My aim was to find the biaxial strain in the (100) plane for which the mean nearest-neighbour distance of AlGa2P3 (Cmc2_1) comes to 2.3874 Å with an accuracy of 0.0009 Å. I did this with PET-OMat-S in UPET. The settings available to me were 0, +0.8, +1.6 and +2.4 %, and no others.

My first run, at +1.6 %, gave 2.3931 Å. The value so far was too high. Since stretching a crystal usually moves its atoms apart, I moved to +0.8 %, which gave 2.3876 Å. Because this result is within the tolerance of the target, I did not need any further runs.